Calculations with r2SCAN in GPAW 26.7.0 are used to find the pressure at which TiSi2 (Fddd) has a lattice parameter a of 4.725 Å, to within 0.004 Å. The choice is limited to 0, 3, 6 and 9 GPa, because runs were possible only at these settings.

We start at 3 GPa, which gives 4.756 Å. Up to this point the value was too high. It is known that pressure usually shortens the lattice parameters, so the search moved to 6 GPa and obtained 4.726 Å. This meets the target within the tolerance, which ended the search.